Target: lattice parameter b of TaNbP2 (Cm) equal to 3.4466 Å, tolerance 0.0060 Å. Variable: share of P replaced by As. Method: r2SCAN. Program: VASP. Runs are available only at the following settings: 0, 16.7, 50, 83.3 and 100 %.

First run: setting 50 %, result 3.3767 Å. The value is too low, and the direction of change is not yet known. A second run at 0 % gives 3.3256 Å. The opposite direction is required. At 100 %, the value is 3.4456 Å. The result agrees with the target of 3.4466 Å within the tolerance. The search is complete after three runs.